This search concerns KMgScN2 (P-4m2) and its mean nearest-neighbour distance. The target is 2.3062 Å, with a tolerance of 0.0006 Å. The setting to vary is the strain along [001] under uniaxial stress, and the runs use PBEsol in VASP. Runs can be carried out at 0, +0.8, +1.6 and +2.4 % and at no other settings.

The first setting tried is 0 %. The calculation gives 2.2952 Å. The current value is too low. From physics, stretching a crystal usually moves its atoms apart. The search therefore moves to +0.8 %. This run gives 2.2988 Å. Drawing a straight line through the last two results gives about +2.44 % for the target. The nearest setting available is +2.4 %. It yields 2.3062 Å. This is within the tolerance of the target. The search stops here.